Finding the pressure that gives MoPBr (P-6m2) a chosen density of states near the Fermi level

I wanted to know at which pressure the density of states near the Fermi level of MoPBr (P-6m2) reaches 0.852 states/eV per atom, within 0.007 states/eV per atom. I answered this with calculations using r2SCAN+rVV10 in VASP 6.6.1. For the structures I relied on a prior relaxation with PBE+D3(BJ). I can only run the calculation at the following settings: 0, 1.5, 3 and 6 GPa.

At 6 GPa, the first run gives 0.760 states/eV per atom.
The first run was at an extreme setting and gave a value that was too low. Only settings on one side of it remain, so I continued with 3 GPa, which gives 0.815 states/eV per atom.
The linear estimate from the last two runs is about 1.0 GPa. I used 1.5 GPa, the nearest setting available, and it gives 0.855 states/eV per atom.
With this result the search is finished, after three runs in total.